**Matching a wanted mean nearest-neighbour distance among crystals of space group I4/mmm**

There are 9 crystals of space group I4/mmm to choose from. We want one with a mean nearest-neighbour distance of 2.7151 Å, give or take 0.0200 Å. Each candidate is calculated in turn with PBEsol in VASP.

Here are the candidates with their mean atomic mass, which is already known.

```
candidate     mean atomic mass (u)
KNaLa2Sn4O12                    50
Fe2PdPt5                       149
Nb4VN5                          49
Pr2NiO4                         58
CoPt2Si6                        69
K2PdBr4                         72
Sr4P2O                          61
ZnRe2                          146
BaLi2Se2                        62
```

The choice follows a trend seen in earlier results for crystals of space group I4/mmm. In these crystals, the mean nearest-neighbour distance mostly rises with the mean atomic mass. A higher mean atomic mass usually means a larger mean nearest-neighbour distance.

We start with Pr2NiO4. The result is 2.1345 Å.

That falls short. Next is ZnRe2, whose mean atomic mass is higher at 146 u. The calculation yields 2.6066 Å.

To bring the value up, we need a higher mean atomic mass. Fe2PdPt5 has 149 u and gives 2.7219 Å.

This is the crystal the search was looking for.